We want to find, among 12 crystals that contain sulfur, one with an entropy at 298 K of 29.3 J/(K·mol of atoms) (within 0.7 J/(K·mol of atoms)). Each candidate is calculated in turn using PET-OMAD-S in UPET. For each candidate we already have the volume per atom from earlier calculations:

| candidate | volume per atom (Å³) |
|---|---|
| MgZnSeS (P3m1) | 22.5 |
| Cd3SnS4 (P4/mmm) | 20.6 |
| BaSr3S4 (Pm-3m) | 28.1 |
| Cd3Te2S (I-4m2) | 30.8 |
| BeHgS2 (P-4m2) | 19.0 |
| NaTiS2 (R-3m) | 17.5 |
| Na7LiS4 (P-43m) | 22.1 |
| Ba2SeS (P4/mmm) | 33.6 |
| Na2In2Se3S (Cm) | 23.0 |
| Zn2SO (P-4m2) | 15.1 |
| NiS (R3m) | 13.2 |
| SnS2 (Fd-3m) | 22.9 |

Earlier results for crystals that contain sulfur suggest that a larger volume per atom usually goes with a higher entropy at 298 K, and we use that to guide the choice.

First up is Ba2SeS, and its entropy at 298 K is 43.6 J/(K·mol of atoms).

That is too high, so the next candidate should have a smaller volume per atom: BeHgS2, with 19.0 Å³. It gives 28.9 J/(K·mol of atoms).

So this is the one, and the search ends after two runs.